**Screening crystals of space group P3m1 that contain platinum by transverse speed of sound**

A transverse speed of sound of 1.9 km/s, within 0.1 km/s, is sought among 9 crystals of space group P3m1 that contain platinum. The transverse speed of sound of each candidate is obtained separately from a PET-MAD-S 1.6 calculation in UPET 0.3.1. The table below lists the mean nearest-neighbour distance for each candidate, taken from earlier calculations.

```
candidate,mean nearest-neighbour distance (Å)
PdPtSbAs,2.67
CuPtIrRu,2.63
TiAl2Pt,2.68
Al2CuPt,2.51
PdPtPbSb,2.76
Al3CuPt,2.48
Ti2AlPt,2.69
InAuPtSn,2.75
InHgPt,2.78
```

Within crystals of space group P3m1 that contain platinum, previous results suggest that a larger mean nearest-neighbour distance usually comes with a lower transverse speed of sound, so the mean nearest-neighbour distance serves as a guide.

The search opens with InAuPtSn, for which the result is 1.5 km/s. As the result is too low, the search moves to a smaller mean nearest-neighbour distance and takes Ti2AlPt (2.69 Å), which comes out at 1.9 km/s. The crystal Ti2AlPt meets the target with 1.9 km/s, after two runs.